The question addressed here is what share of Si replaced by Ge gives Si2N2O (Cmc2_1) a mean nearest-neighbour distance of 1.6851 Å, within 0.0060 Å. It is answered by a sequence of PBEsol calculations in the unnamed code. Calculations are available only at the following settings: 0, 25, 50, 75 and 100 %.

The initial setting is 0 %, and the corresponding result is 1.6693 Å.

At the extreme setting used first, the value was too low. This leaves only the settings on one side to be tried. The run at 25 % gives 1.6833 Å. This is close enough to the target of 1.6851 Å to satisfy the tolerance. The search therefore ends, having required two runs.